## Searching crystals that contain aluminium for a given band gap

Here's a search through 12 crystals that contain aluminium for a band gap of 1.094 eV (tolerance 0.080 eV). Each band gap is a rev-vdW-DF2 calculation in Quantum ESPRESSO 7.5, done one candidate at a time.

For each candidate, the formation energy is already available from earlier calculations:

| candidate | structure | formation energy (eV/atom) |
|---|---|---|
| Al2Ga3Sb2N3 | R3m | -0.2088 |
| AlInSe2 | Cm | -0.6494 |
| AlTlBr4 | C2/m | -1.1993 |
| AlIn3Se4 | P1 | -0.5588 |
| AlB3As2N2 | Pmm2 | -0.0293 |
| Al3P5N8 | Pmm2 | 0.0358 |
| AlB5N6 | Pm | -1.1730 |
| AlGa2B3P6 | P3m1 | 0.0813 |
| Al3B3AsN5 | P3m1 | -0.2702 |
| Al4B4AsN7 | Pmm2 | -0.5955 |
| Al5In3Se8 | Cm | -0.6512 |
| AlB2Sb3 | Fmm2 | 0.7874 |

Earlier results for crystals that contain aluminium show that a higher formation energy mostly goes with a smaller band gap, so that's a useful guide for picking the next candidate. I started with AlB2Sb3, which gives 0.000 eV. That's too low, so next is a crystal with a lower formation energy: AlGa2B3P6, at 0.0813 eV/atom. It gives 0.000 eV. The value falls short, so the search moves to a lower formation energy. AlInSe2, with -0.6494 eV/atom, comes out at 1.093 eV. This crystal fits 1.094 eV, which means the search is over after three runs.